Selection from crystals of space group P4/mmm by shear modulus

The shear modulus is calculated with PET-OMAD-S in UPET for one candidate at a time, until one of 11 crystals of space group P4/mmm gives 16.1 GPa within 4.0 GPa.

Earlier calculations give the following values of volume per atom for the candidates.

```
candidate    volume per atom (Å³)
Ba2TeSe                    38.773
TiRu6Mo                    13.787
KN3                        17.002
YScCu2                     18.317
VPd                        13.597
Ge2SeS                     20.282
Ti3NbAl4                   15.914
SrLi4Se2Br2                24.958
SrCaF4                     14.572
Co2RuSi3                   11.060
Pb2SeS                     27.112
```

For crystals of space group P4/mmm, earlier calculations indicate that the shear modulus is mostly lower where the volume per atom is larger. Candidates are selected with this in mind.

Pb2SeS is calculated first, giving 23.6 GPa.

This is too high, so a crystal with a larger volume per atom is taken next: Ba2TeSe, with 38.773 Å³. It gives 18.1 GPa.

With two runs made in total, this crystal is identified as the one sought.